### W (bcc) and thickness of a film with (001) faces: a step-by-step search for a wanted surface energy

Suppose we want the surface energy of W (bcc) to be 4.285 J/m², within 0.009 J/m². At which thickness of a film with (001) faces does this happen? We find out through calculations with PET-MAD-S 1.6, run in UPET 0.3.1. Only 4.7, 7.9, 11 and 14.1 Å are available as settings for the runs, and any answer must be chosen from among them.

At 11 Å, the starting point of the search, the result is 4.255 J/m².

This is too low, but from a single run we cannot yet tell which way to go, so we make a second run at 14.1 Å. It gives 4.245 J/m².

The direction of the last step was wrong, so we switch to the other side with a run at 4.7 Å. This yields 4.433 J/m².

The target is bracketed by the runs at 4.7 Å and 11 Å. A run at 7.9 Å, between them, gives 4.289 J/m².

The result lies within the tolerance, which means the search is finished. Reaching 4.285 J/m² took four runs.